Goal: among 14 crystals of three elements, a crystal with a transverse speed of sound of 3.64 km/s (within 0.10 km/s). Each candidate was run singly with LDA in VASP 6.6.1. Earlier calculations had given the volume per atom for every candidate. These values are listed below.

| candidate | volume per atom (Å³) |
|---|---|
| Ge2SeS (P4/mmm) | 19.90 |
| MgP2O6 (C2/m) | 10.76 |
| GaInN2 (Pmn2_1) | 12.96 |
| CaBe2As2 (P-3m1) | 16.80 |
| SrCaTe2 (P4/mmm) | 32.68 |
| Mg3ZnO4 (P4/mmm) | 9.13 |
| Li3PSe4 (I-42m) | 21.52 |
| KNbO3 (R3m) | 12.76 |
| FeCo2Ni (P4/mmm) | 10.14 |
| ScAlO3 (R-3) | 9.78 |
| CuScO2 (R-3m) | 12.23 |
| Hf2CN (P4/mmm) | 11.56 |
| NaPF4 (R-3m) | 11.24 |
| SiPbO4 (Cmmm) | 10.58 |

Guide for the choice: in earlier results for crystals of three elements, those with a larger volume per atom mostly had a lower transverse speed of sound. The search began with ScAlO3. Result: 5.08 km/s. Result too high. Moved to a larger volume per atom with Ge2SeS (19.90 Å³): 3.15 km/s. From a straight line through the last two points, the target lay at a volume per atom of about 17.33 Å³. CaBe2As2, at 16.80 Å³, was the closest match left, and it gave 3.54 km/s. Its result lay within the tolerance, so this was the crystal looked for. The search ended after three runs.